The aim here is to find the biaxial strain in the (0001) plane at which ZnS (P6_3mc) has a mean nearest-neighbour distance of 2.318 Å to within 0.001 Å. We address this with PBE+D3(BJ) in SIESTA. Runs are available at -2.25, -1.5, -0.75 and 0 % and at no other settings.

At -1.5 %, the starting point, the result is 2.326 Å.

The value so far is too high. Since stretching a crystal usually moves its atoms apart, the next run moved to -2.25 %, which gave 2.318 Å. The result falls within the tolerance, so this setting is the one we keep.